**Finding the share of Ni replaced by Pt at which CoNi3 (Cu3Au type) reaches a wanted net spin moment per atom**

This search targets a net spin moment per atom of 0.886 μB (within 0.002 μB) for CoNi3 (Cu3Au type), varying the share of Ni replaced by Pt. All runs use vdW-DF-cx in VASP. The crystal structures were relaxed beforehand with r2SCAN. Runs can be performed at 0, 16.7, 66.7, 83.3 and 100 %, but not at any intermediate setting.

The first calculation, at 83.3 %, yields 0.786 μB. The result falls short of the target, and with one point the direction is unclear. At 16.7 % we obtain 0.886 μB. That result meets the target of 0.886 μB within the tolerance, and we stop after two runs.